The aim is to find which of 12 crystals of two elements has a Debye temperature of 438 K, within 10 K. The Debye temperature is calculated for one candidate at a time with PBEsol in VASP. Earlier calculations give the following values of mean nearest-neighbour distance for the candidates.

| candidate | structure | mean nearest-neighbour distance (Å) |
|---|---|---|
| MgTe | zinc blende | 2.7889 |
| CrIr | P4/mmm | 2.6110 |
| TiAl | P-3m1 | 2.7722 |
| NbAl | Cmmm | 2.7971 |
| NbNi4 | I4/m | 2.4920 |
| PbCl2 | fluorite | 2.9974 |
| Os7Re | P-6m2 | 2.6699 |
| NbN | wurtzite | 1.9695 |
| Al3Ir | Pmm2 | 2.6517 |
| YCu | CsCl type | 2.9649 |
| Al2Co | CdI2 type | 2.4284 |
| BiSb3 | Fm-3m | 3.2780 |

Earlier results for crystals of two elements show that a larger mean nearest-neighbour distance mostly goes with a lower Debye temperature. This tendency guided the choice of candidates.

The search begins with YCu, which gives 299 K. This result is too low, so a crystal with a smaller mean nearest-neighbour distance is taken next: Al3Ir, with 2.6517 Å. It gives 342 K. Since the result is too low, Al2Co is chosen next for its smaller mean nearest-neighbour distance of 2.4284 Å. Its calculated value is 503 K. From the last two results, a linear estimate gives a mean nearest-neighbour distance of roughly 2.5186 Å. The nearest remaining candidate, NbNi4, has 2.4920 Å and gives 434 K. This crystal is therefore the one sought.